Task: find the biaxial strain in the (001) plane at which the density of ZrHfO4 (Pc) reaches 8.538 g/cm³ within 0.030 g/cm³, using PBEsol calculations in VASP. Only the settings -4.5, -3, -1.5 and 0 % are available for runs.

The first run, at 0 %, gives 8.351 g/cm³. Because stretching a crystal usually lowers its density, a value that is too low calls for -3 %. Result: 8.688 g/cm³. Drawing a straight line through the last two results gives roughly -1.7 %. The closest setting, -1.5 %, yields 8.519 g/cm³. This lies within the tolerance. Done after three runs.